Here the biaxial strain in the (100) plane is varied until the band gap of Ba2ZnN2 (I4/mmm) comes to 0.499 eV, allowing 0.010 eV either way. Each run is an r2SCAN calculation in Quantum ESPRESSO. The atomic positions and cell shapes were taken from a prior PBEsol relaxation. Runs can be set up at -3, -2, -1 and 0 %, but not at any setting other than these.

A first run at 0 % comes out at 0.655 eV.

At an end of the range, the first value was too high. There is nothing further out to try, so the search steps inward to -2 %, where the value is 0.495 eV. This result is close enough to 0.499 eV, and the search ends after two runs.